This brief records a search among 13 crystals that contain indium for a band gap of 1.38 eV (tolerance 0.08 eV). Each candidate is calculated in turn with VASP 6.6.1 at the SCAN+rVV10 level. The table below gives the known mean atomic mass for every candidate.

```
candidate   structure  mean atomic mass (u)
InSe            P-6m2                  96.9
In2Ge2O7         C2/m                  44.3
KIn3Sb2Te2      P-4m2                 110.3
ScInN2          P-4m2                  46.9
AlIn3As4         P3m1                  83.9
Ga3InAs4        P-43m                  78.0
InAgAuBSe4        I-4                  93.3
In4BiAs3        P-43m                 111.6
GaInSbP          P3m1                  84.3
InSiCN           P3m1                  42.2
Al2GaInP4        P3m1                  45.3
Al4InSb4P         I-4                  74.1
In2Bi2Te5S         Pm                 131.8
```

For crystals that contain indium, previous results indicate that the band gap is mostly smaller where the mean atomic mass is higher. The choice of candidates is guided accordingly.

1. AlIn3As4 is calculated first. Its band gap is 0.39 eV.
2. The result is too low, so a crystal with a lower mean atomic mass is taken next: Al2GaInP4, with a mean atomic mass of 45.3 u. It gives 1.52 eV.
3. The straight line through the two most recent results reaches the target near a mean atomic mass of 50.1 u. ScInN2, with 46.9 u, is the closest candidate left. Its result is 1.57 eV.
4. The value for ScInN2 runs counter to the rule of thumb, moving away from the target. Mean atomic mass is therefore not the sole guide, and further candidates are considered. Being too high, the last result points to a higher mean atomic mass. Al4InSb4P, with 74.1 u, is calculated next and gives 1.36 eV.

With this result inside the tolerance, the crystal is identified and the search stops.